At which biaxial strain in the (0001) plane does the maximum zone-centre phonon frequency without LO shift of InAs (wurtzite) reach 219.33 cm⁻¹, within 0.90 cm⁻¹? Calculations with PBEsol in VASP answer this. The available settings are limited to -2, -1, 0, +1 and +2 %.

Starting at 0 % gives a value of 210.10 cm⁻¹. The value is below the target. To find the direction, a second run is made at +1 %, giving 203.28 cm⁻¹. A linear estimate from the last two results puts the target near -1.4 %. The closest setting is -1 %, which gives 215.08 cm⁻¹. By a straight line through the two latest values, the target lies at about -1.7 %. At -2 %, the nearest setting, the result is 219.37 cm⁻¹. This lies within the tolerance of the target, so the search ends.